Which of these 13 point defects in crystals that contain nitrogen reaches a defect formation energy of 3.063 eV (within 0.400 eV)? We check one candidate after another with PBEsol calculations in VASP.

For each candidate, the outward shift of the neighbours is already known from earlier calculations:

```
candidate	crystal structure	defect	mean outward shift of neighbours (Å)
YScAlN3	P3m1	Al-on-Y antisite, cell of 24 atoms	-0.111
TaWMo2N4	P3m1	Mo-on-W antisite, cell of 32 atoms	0.008
ZrHfN2O	Cm	N vacancy (site 4 of 6), cell of 29 atoms	0.053
CrMoN2	P3m1	N vacancy (site 4 of 4), cell of 31 atoms	0.055
Zn2SiGeN4	Pc	Ge-on-Zn antisite (site 2 of 2), cell of 32 atoms	0.156
Al2GaInN4	Pm	Al vacancy (site 2 of 2), cell of 31 atoms	0.285
Ga2PN	R3m	P vacancy, cell of 27 atoms	-0.218
Al4GaN5	R3m	Al-on-Ga antisite, cell of 40 atoms	-0.044
Si5GeN8	Pm	Si vacancy (site 2 of 5), cell of 27 atoms	0.065
Hf2TaNbN4	P3m1	Ta-on-Nb antisite, cell of 32 atoms	-0.014
SiGe2Sn3N8	Pm	N vacancy (site 2 of 8), cell of 27 atoms	-0.156
Hf4Nb2C3N3	Pm	Nb vacancy (next to 4 C and 2 N), cell of 23 atoms	0.068
AlSnHN2	P-6m2	H vacancy, cell of 29 atoms	0.150
```

To choose among the candidates, we lean on earlier results for point defects in crystals that contain nitrogen. In those, a larger outward shift of the neighbours mostly came with a higher defect formation energy.

1. The first candidate is the P vacancy in Ga2PN, and its defect formation energy comes out as 0.944 eV.
2. The result is below the target, so we move to a larger outward shift of the neighbours and try the N vacancy in SiGe2Sn3N8, at -0.156 Å. It gives 1.110 eV.
3. Since that falls short, we go for a larger outward shift of the neighbours. The Al-on-Ga antisite in Al4GaN5, with an outward shift of the neighbours of -0.044 Å, gives -1.798 eV.
4. The result for the Al-on-Ga antisite in Al4GaN5 moved away from the target, against the rule of thumb, so the outward shift of the neighbours is not all that counts here. We carry on with the search. Since that falls short, we go for a larger outward shift of the neighbours. The H vacancy in AlSnHN2, with an outward shift of the neighbours of 0.150 Å, gives 0.483 eV.
5. That is too low. The next candidate, the Al vacancy in Al2GaInN4, has a larger outward shift of the neighbours (0.285 Å) and gives 9.063 eV.
6. A straight line through the last two results puts the target at an outward shift of the neighbours of about 0.191 Å. Of the candidates left, the Ge-on-Zn antisite in Zn2SiGeN4 comes nearest (0.156 Å), and it gives 2.923 eV.

The result falls inside the tolerance, so this crystal is the one we were after.